The question is which of 10 crystals that contain sulfur has a volume per atom of 24.92 Å³, within 0.40 Å³. The volume per atom is calculated with r2SCAN in the unnamed code, one candidate at a time.

The candidates and their known mean atomic mass are these:

```
candidate       structure  mean atomic mass (u)
Re3MoTe4S4            R3m                 107.8
NbS             NiAs type                  62.5
Mg3Cd3SeS5           P3m1                  54.1
Al2TeSeS               Cc                  58.5
Be2GaCuS4           I-42m                  34.9
Zn3Cd8HgSe10S2         P1                  89.6
PtTeS               F-43m                 118.2
VS2                rutile                  38.4
NbAgS3                 R3                  59.4
Hg6Te3SeS2           P31m                 144.1
```

In crystals that contain sulfur, as earlier results show, the volume per atom mostly rises with the mean atomic mass, being larger where the mean atomic mass is higher, and the choice follows this.

Starting with Al2TeSeS, the result is 27.32 Å³.

Too high. Moving to a lower mean atomic mass, the next candidate is Be2GaCuS4 (34.9 u), which gives 16.43 Å³.

A straight line through the last two results puts the target at a mean atomic mass of about 53.3 u. Of the crystals left, Mg3Cd3SeS5 comes nearest, at 54.1 u, and gives 24.59 Å³.

This crystal matches the target, and the search ends here.